Which of 12 crystals of space group Pm has a bulk modulus of 154 GPa, within 4 GPa? Candidates are calculated one at a time, using SevenNet-0 in SevenNet 0.13.0.

Known values of the volume per atom, from earlier calculations, are as follows:

| candidate | volume per atom (Å³) |
|---|---|
| CoNi2PtSi4 | 12.840 |
| VNiSiGe | 13.904 |
| Ti3Co2NiSiGe2 | 13.591 |
| NiPdPt2Si4 | 14.505 |
| Ni4Pt3IrSi8 | 13.845 |
| Pt4Si3Ge3 | 17.327 |
| PtIrSiGe | 15.818 |
| Ni3Pd2PtIr2Si4 | 13.274 |
| Pd3IrSi3Ge | 15.228 |
| BaTiSO2 | 18.332 |
| CsK3Ag2Bi2 | 39.142 |
| Ni3PtSi2Ge2 | 13.712 |

Earlier results for crystals of space group Pm show a trend. Those with a larger volume per atom mostly have a lower bulk modulus. This guides the choice.

The opening candidate, Pd3IrSi3Ge, yields 115 GPa. The value lies below the target. A candidate with a smaller volume per atom is needed. CoNi2PtSi4, at 12.840 Å³, gives 166 GPa. Fitting a straight line to the last two points gives a volume per atom of about 13.402 Å³. Ni3Pd2PtIr2Si4, at 13.274 Å³, is the nearest match left. It yields 185 GPa. The result for Ni3Pd2PtIr2Si4 moved away from the target. This goes against the rule of thumb. The volume per atom alone does not decide the outcome. To bring the value down, the next candidate is VNiSiGe, with a larger volume per atom, namely 13.904 Å³. Its result is 160 GPa. Too high. NiPdPt2Si4, with a larger volume per atom of 14.505 Å³, comes next. It yields 151 GPa. This is the crystal that was looked for. The search took five runs.